The question was at which biaxial strain in the (0001) plane the volume per atom of ZnGeAsP (R3m) reached 22.24 Å³, within 0.05 Å³. We answered it with PBE calculations in GPAW. We could run the calculations at -1, 0, +1 and +2 % and at no other settings.

The first run was at -1 %. It gave 21.93 Å³. So far the result was too low. It is known that stretching a crystal usually gives it more volume. That pointed to +1 % as the next setting. The run gave 22.58 Å³.

We drew a straight line through the last two results. It hit the target near 0.0 %. We ran the closest setting, 0 %, and got 22.25 Å³. That fell within the tolerance. No further run was needed.

All runs described above are collected here, in the order in which they were done.

| strain (%) | volume per atom (Å³) |
|---|---|
| -1 | 21.93 |
| 1 | 22.58 |
| 0 | 22.25 |